The target is an ionisation energy of 5.7 eV, within 0.1 eV, among 10 films that contain gallium. Calculations with PBEsol in GPAW 26.7.0 were done for one candidate at a time. All structures had first been relaxed with PBE, and these relaxed structures were then used for the calculations.

Earlier calculations give the band gap for every candidate, as shown in the following table.

| candidate | crystal structure | film | band gap (eV) |
|---|---|---|---|
| Ga4SbAsP2(11-20) | – | 8 Å, As at the surface | 1.263 |
| AlGaO3(001) | C2/m | 22.4 Å | 1.500 |
| GaAs(10-10) | wurtzite | 7.0 Å | 1.080 |
| Ga2InAsP2(100) | Imm2 | 6.1 Å | 0.466 |
| GaBSb2(11-20) | R3m | 4.0 Å | 0.971 |
| AlGa2InP4(010) | Cm | 5.9 Å | 1.125 |
| InGaZnO4(11-20) | R3m | 8.4 Å | 1.230 |
| Al10Ga5Sb6As9(100) | – | 10 Å, Sb at the surface | 0.312 |
| Ga3Sb2As(11-20) | P3m1 | 8.6 Å | 0.727 |
| GaAlSb2(11-20) | R3m | 8.8 Å | 0.701 |

Among films that contain gallium, previous results show that the ionisation energy is mostly higher where the band gap is larger, so the choice was guided by the band gap. The search started with InGaZnO4(11-20), giving an ionisation energy of 6.2 eV. As this is too high, a crystal with a smaller band gap was needed, and GaBSb2(11-20), at 0.971 eV, gives 4.9 eV. A linear estimate based on the last two results suggests a band gap of about 1.130 eV. Of the remaining crystals, AlGa2InP4(010) (1.125 eV) lies nearest to this, and its result is 5.7 eV. The result is within the tolerance of the target, which means this is the crystal being looked for. The search took three runs.